Here the question is which of 9 crystals of space group Cm that contain sulfur gives a volume per atom of 20.4 Å³. A deviation of 0.4 Å³ is allowed. The volume per atom is calculated candidate by candidate, using LDA in Quantum ESPRESSO. The mean atomic mass is already available for all candidates. The table gives it.

\begin{tabular}{lr}
\hline
candidate & mean atomic mass (u) \\
\hline
WMoC2S2 & 61 \\
Sr2ZrHfS5O & 62 \\
Hg6Te3SeS2 & 144 \\
Pt2TeSeS2 & 110 \\
Cr3Ag3Te3SeS2 & 84 \\
Ge2TeS & 76 \\
Cr3Ag3Te3Se2S & 88 \\
V2CoSe2S2 & 55 \\
Ti3Cr3S & 47 \\
\hline
\end{tabular}

For crystals of space group Cm that contain sulfur, earlier results link two properties. When the mean atomic mass is higher, the volume per atom is mostly larger. The search follows this trend.

The search begins with Hg6Te3SeS2. The volume per atom is 29.4 Å³. The result is above the target. A crystal with a lower mean atomic mass is needed. Cr3Ag3Te3Se2S has a mean atomic mass of 88 u, and it gives 20.9 Å³. The last two results define a straight line. That line meets the target at a mean atomic mass near 85 u. So Cr3Ag3Te3SeS2 is next, at 84 u. It yields 20.4 Å³. That is close enough to 20.4 Å³. So this crystal is the answer. It took three runs.